At which biaxial strain in the (11-20) plane does the volume per atom of Si2C3 (R3m) come to 9.736 Å³? The answer is found by calculations with MACE-MPA-0 in MACE 0.3.16. A deviation of up to 0.030 Å³ is accepted. The available settings are limited to -3, -2, -1 and 0 %.

The first run is at 0 %. It gives 9.797 Å³.

The value so far is too high. Since stretching a crystal usually gives it more volume, the next setting is taken from the side this points to. That setting is -2 %. It gives 9.504 Å³.

The results at -2 % and 0 % bracket the target. The next run therefore uses -1 %, which lies between them. It gives 9.649 Å³.

The results for the neighbouring settings -1 % and 0 % enclose the target of 9.736 Å³. Both lie outside the tolerance. The workflow reports 0 % as the closest, with 9.797 Å³. A straight line through the two results crosses the target at about -0.4 %.